**Matching a wanted elastic constant C12 among crystals of space group P6_3/mmc**

To find which of 12 crystals of space group P6_3/mmc reaches an elastic constant C12 of 81 GPa, to within 7 GPa, the candidates go through PET-MAD-S 1.6 calculations in UPET one at a time.

Earlier calculations give the mean nearest-neighbour distance of each candidate, as listed below.

| candidate | mean nearest-neighbour distance (Å) |
|---|---|
| GaInS3 | 2.462 |
| HfV4C3 | 2.145 |
| Cs2Te | 3.802 |
| Nb2BP | 2.356 |
| Cs2Se | 3.623 |
| NaPd2 | 2.796 |
| Hf4SiC3 | 2.335 |
| NaAuTe | 2.941 |
| C | 1.538 |
| Cs2S | 3.538 |
| RuWN2 | 2.143 |
| Ti4SiC3 | 2.188 |

The search is guided by earlier results for crystals of space group P6_3/mmc, in which a larger mean nearest-neighbour distance usually came with a lower elastic constant C12.

1. For NaPd2, the first candidate, the result is 62 GPa.
2. The result is too low. Aiming higher, we pick a candidate with a smaller mean nearest-neighbour distance, namely GaInS3 with 2.462 Å, and obtain 82 GPa.

This is the crystal the search was looking for, found after two runs.